Which of 11 crystals of space group R3c that contain oxygen has a lattice parameter a of 5.290 Å, within 0.020 Å? To answer this, the lattice parameter a was calculated for one candidate at a time with SevenNet-l3i5+D3(BJ) in SevenNet 0.13.0. Each candidate's mean atomic mass, known before the search, is shown below.

```
candidate  mean atomic mass (u)
NaNbO3                       33
MgSiO3                       20
GaInO3                       47
ScGaO3                       33
AlGaO3                       29
AlInO3                       38
ScAlO3                       24
ZrZnO3                       41
LiNbO3                       30
ZnGeO3                       37
AlBiO3                       57
```

The choice of candidates was guided by earlier results for crystals of space group R3c that contain oxygen, in which those with a higher mean atomic mass mostly show a larger lattice parameter a.

Calculation starts with AlGaO3, which gives 4.907 Å.

Since the value is below the target, the next choice is GaInO3, whose mean atomic mass is higher at 47 u. The result is 5.300 Å.

Hence this crystal is the one being looked for, and no further candidates need to be examined.